The substitution energy of 10 zinc-doped crystals is calculated one by one with r2SCAN in the unnamed code until one comes to -0.32 eV within 0.07 eV. Earlier calculations give the distance to the site's neighbours of each candidate, listed below.

```
candidate   crystal structure                      defect  mean distance to neighbours (Å)
Mg2Ga3Ru                 R-3m  Zn-doped, cell of 24 atoms                           2.8028
Nb2GaC               P6_3/mmc  Zn-doped, cell of 32 atoms                           2.9868
GaAlAs2                    Cm  Zn-doped, cell of 36 atoms                           2.4443
Al3Rh2Ru               P4/mmm  Zn-doped, cell of 24 atoms                           2.5887
TiPt3Si4                   Pm  Zn-doped, cell of 32 atoms                           2.6658
Al5GaAs3P3               P3m1  Zn-doped, cell of 48 atoms                           2.4200
AlCu2BS4                  I-4  Zn-doped, cell of 32 atoms                           2.3007
SiB3                     Imma  Zn-doped, cell of 64 atoms                           2.0694
YPt2Ge2                  Cmme  Zn-doped, cell of 30 atoms                           2.5529
Ti                        hcp  Zn-doped, cell of 36 atoms                           2.8709
```

The candidates are zinc-doped crystals. Earlier results for zinc-doped crystals indicate that a larger distance to the site's neighbours mostly comes with a lower substitution energy, and this guides which candidate is tried.

1. Starting with Zn-doped SiB3, the calculated substitution energy is 3.63 eV.
2. Too high: the search moves to a larger distance to the site's neighbours, choosing Zn-doped Ti (2.8709 Å). The result is -0.33 eV.

This crystal is the one sought, and the search ends after two runs.